The question is which of 9 crystals of four elements has a minimum direct gap of 1.3 eV, within 0.1 eV. I calculated candidates one at a time using WC in SIESTA.

The table below gives the volume per atom of each candidate, taken from earlier calculations.

\begin{tabular}{lr}
\hline
candidate & volume per atom (Å³) \\
\hline
BaSrZr2O6 (Fm-3m) & 14.432 \\
BaCaZr2O6 (Fm-3m) & 14.300 \\
LaLuAl2O6 (Imm2) & 10.482 \\
ZnBeTeSe (P3m1) & 22.695 \\
Li2ZnCdP2 (R3m) & 17.135 \\
Ba2ZnB2O6 (R-3m) & 12.300 \\
MgZnSeS (P3m1) & 23.103 \\
BaSr2Hf3O9 (Cmmm) & 13.957 \\
Ba2ZrTiO6 (Amm2) & 13.639 \\
\hline
\end{tabular}

I chose the next candidate using a trend from earlier results for crystals of four elements: where the volume per atom is larger, the minimum direct gap is mostly smaller. The first candidate is BaCaZr2O6, and its minimum direct gap comes out as 3.1 eV. Since the result is above the target, I picked ZnBeTeSe, with a larger volume per atom of 22.695 Å³. Its result is 1.4 eV. That matches the target of 1.3 eV within the tolerance, so this crystal is the one, found after two runs.